### Finding the biaxial strain in the (001) plane at which CuBSe2 (I-42d) reaches a target mean nearest-neighbour distance

We want a mean nearest-neighbour distance of 2.135 Å for CuBSe2 (I-42d), within 0.001 Å. The setting to change is the biaxial strain in the (001) plane. All runs are r2SCAN calculations in VASP. The choice is limited to -4.5, -3, -1.5 and 0 %. A run at a setting in between is not possible.

We start at 0 %. The result is 2.163 Å. With the value too high, and knowing that stretching a crystal usually moves its atoms apart, we choose -1.5 %. This run gives 2.153 Å. By a straight line through the last two runs, the target lies near -4.2 %. The nearest setting is -4.5 %. It yields 2.134 Å. This meets the target. The search is over after three runs.

The table below lists all runs in the order they were made.

| strain (%) | mean nearest-neighbour distance (Å) |
|---|---|
| 0 | 2.163 |
| -1.5 | 2.153 |
| -4.5 | 2.134 |